Here I looked for the thickness of a hydrogen-capped film with (111) faces that gives Si (diamond) a minimum direct gap of 1.993 eV, allowing a deviation of 0.020 eV. All runs used r2SCAN in GPAW. Since the calculations can only be done at 6.3, 9.4, 12.6 and 15.7 Å, the question really comes down to which of these settings gets closest.

Starting at 9.4 Å, the value is 2.128 eV. The value is too high, but a single run cannot show which way the setting should change. A second run at 6.3 Å gives 2.325 eV.

That was the wrong direction. On the other side, at 12.6 Å, the value is 2.040 eV. That step went the right way but not far enough, so the next run is at 15.7 Å, further on. It gives 1.984 eV. That is close enough to 1.993 eV, so no further runs were needed.